# Selecting from films with (11-20) faces by ionisation energy

Candidates from 14 films with (11-20) faces are calculated one by one with MS2 in GPAW until one has an ionisation energy of 5.65 eV within 0.09 eV. All crystal structures were relaxed beforehand with PBE. From earlier calculations, the candidates have the following band gaps.

```
candidate         crystal structure    film  band gap (eV)
GaAlAs2(11-20)                  R3m   4.1 Å          1.986
Li4IN(11-20)                   R-3m   5.8 Å          1.967
SrGa2H2(11-20)                P-3m1   4.4 Å          0.382
GaP(11-20)                 wurtzite   5.8 Å          1.387
AlB2P3(11-20)                  P3m1   8.5 Å          0.796
CaGa2As2(11-20)                R-3m   4.0 Å          1.224
Al2GaP3(11-20)                 P3m1   5.8 Å          0.712
Al2O3(11-20)                    R-3   9.7 Å          4.018
AlInAs2(11-20)                  R3m   8.4 Å          1.429
AlGaPN(11-20)                   R3m   7.1 Å          1.268
Cd2HgSeS2(11-20)               P3m1   6.4 Å          1.541
AlAs(11-20)                wurtzite   4.0 Å          2.293
GaInAs2(11-20)                  R3m   4.2 Å          1.717
B2PN(11-20)                     R3m  10.2 Å          0.296
```

Among films with (11-20) faces, a larger band gap has mostly gone with a higher ionisation energy in earlier results. The choice is guided by this.

First, Al2O3(11-20) is calculated, giving 7.50 eV. Being too high, the result calls for a smaller band gap. AlAs(11-20), with 2.293 eV, gives 5.93 eV. A linear estimate from the last two results places the target at a band gap of about 1.985 eV. The closest remaining candidate is GaAlAs2(11-20), at 1.986 eV, which gives 5.67 eV. This crystal matches the target of 5.65 eV within tolerance and is the one sought, found after three runs.